## Searching among crystals of space group R-3 for a target maximum zone-centre phonon frequency without LO shift

Which of these 12 crystals of space group R-3 has a maximum zone-centre phonon frequency without LO shift of 559.3 cm⁻¹, within 40.0 cm⁻¹? To answer that, the candidates were calculated one at a time with PET-OMAD-S in UPET. Before starting, we already had the mean atomic mass for all candidates, given in the following table.

| candidate | mean atomic mass (u) |
|---|---|
| CaMgSi2O6 | 21.7 |
| ZrMoH2O6 | 28.5 |
| CaMgGe2O6 | 30.6 |
| Li2WGeO6 | 36.6 |
| CaMgC2O6 | 18.4 |
| CdSnF6 | 43.1 |
| CaSnB2O6 | 27.6 |
| Na2MoSnO6 | 35.7 |
| Mo6SbTe8 | 114.6 |
| InCu6AuS4 | 68.4 |
| LiPF6 | 19.0 |
| ScNbSe3 | 75.0 |

Earlier results for crystals of space group R-3 show that those with a higher mean atomic mass mostly have a lower maximum zone-centre phonon frequency without LO shift. That gives a sensible way to choose which candidate to try. I started with InCu6AuS4, which gives 259.3 cm⁻¹. This is less than the target, which points toward a lower mean atomic mass. CdSnF6, with 43.1 u, gives 584.9 cm⁻¹. This is close enough to the target of 559.3 cm⁻¹, so the search ends here, after two runs.